This search looked for a crystal among 8 crystals of the CsCl type that contain rhodium whose Young's modulus was 89 GPa to within 7 GPa. Each candidate was calculated separately with PET-OMAD-S in UPET 0.3.1.

Earlier calculations had already given mean nearest-neighbour distance for every candidate. These values are listed below.

```
candidate,mean nearest-neighbour distance (Å)
ZnRh,2.57
YRh,2.93
InRh,2.76
AlRh,2.57
BeRh,2.38
MgRh,2.67
GaRh,2.59
ScRh,2.76
```

In earlier results for crystals of the CsCl type that contain rhodium, a lower Young's modulus was mostly found where the mean nearest-neighbour distance was larger. This trend guided the search.

For the first candidate, AlRh, the calculated Young's modulus was 253 GPa. The value was too high. The search moved to a larger mean nearest-neighbour distance with YRh (2.93 Å), which gave 86 GPa. The search ended with YRh, which gave 86 GPa and met the target of 89 GPa.